Searching crystals that contain hafnium for a wanted band gap

We have 12 crystals that contain hafnium to choose from. We want one with a band gap of 3.9 eV, give or take 0.1 eV. Each candidate is calculated in turn with LDA in SIESTA. We already know the formation energy of each candidate from earlier calculations:

| candidate | structure | formation energy (eV/atom) |
|---|---|---|
| Hf2Ti2VN5 | R3m | −2.227 |
| HfTi3V2N6 | Pmm2 | −2.122 |
| ZrHfCd2O6 | R3 | −2.976 |
| HfSi2SnO8 | I-4m2 | −3.096 |
| Sr2ZrHfO6 | I4/m | −3.857 |
| BaHf2SnO6 | Pmm2 | −3.406 |
| HfIn2Cu2SnO8 | Imm2 | −1.833 |
| HfSiO4 | Cmmm | −3.400 |
| ZrHf3CN3 | R3m | −2.095 |
| ZrHfS4 | P2/m | −1.820 |
| ZrHfO4 | P2_1 | −4.073 |
| RbHf2AlO6 | P4/mmm | −3.373 |

Among crystals that contain hafnium, a higher formation energy mostly goes with a smaller band gap, according to earlier results. That helps us pick the next candidate.

We begin with ZrHf3CN3 and get 0.0 eV. We are below the target. So we look for a lower formation energy. Sr2ZrHfO6, at −3.857 eV/atom, gives 3.9 eV. It meets the target within the tolerance. We have found our crystal.